### Finding the share of Al replaced by Ga that gives AlN (wurtzite) the wanted band gap

This search looks for the share of Al replaced by Ga at which the band gap of AlN (wurtzite) hits 2.08 eV to within 0.05 eV, using TM as implemented in VASP 6.6.1. Keep in mind that the geometries were taken from an r2SCAN relaxation done beforehand. The setup allows runs at 0, 25, 50, 87.5 and 100 % and at nothing in between.

We start at 0 % and get 4.27 eV. With the first run at an end of the range and its value too high, there is just one side left to search. Next in line is 25 %, giving 3.63 eV. A straight line through the last two runs reaches the target at about 86 %. The nearest setting we can use is 87.5 %, and it gives 2.19 eV. Since the last step fell short, the next setting is 100 %, beyond it. It yields 1.92 eV. We stop here with no setting that works. The results for 87.5 % and 100 % lie on either side of 2.08 eV, and these two settings are next to each other, so there is nothing in between to try. Neither is within the tolerance. The closest is 87.5 %, giving 2.19 eV, and a straight line between the two results crosses the target at about 93 %.